For Zn2TeSe (P3m1), we search for the strain along [0001] under uniaxial stress that yields a density of 5.382 g/cm³ within 0.004 g/cm³, running Stillinger-Weber calculations in LAMMPS 22 Jul 2025. We restrict the runs to 0, +1, +2 and +3 %, and no intermediate settings are computed.

We begin at 0 % and obtain 5.462 g/cm³.

The search now has a value that is too high. Because stretching a crystal usually lowers its density, it turns to +2 %, and this run produces 5.407 g/cm³.

The linear estimate from the last two runs points to about +2.9 %. We run the nearest available setting, +3 %, and obtain 5.380 g/cm³.

This meets the target of 5.382 g/cm³ within the tolerance, so no further runs are needed.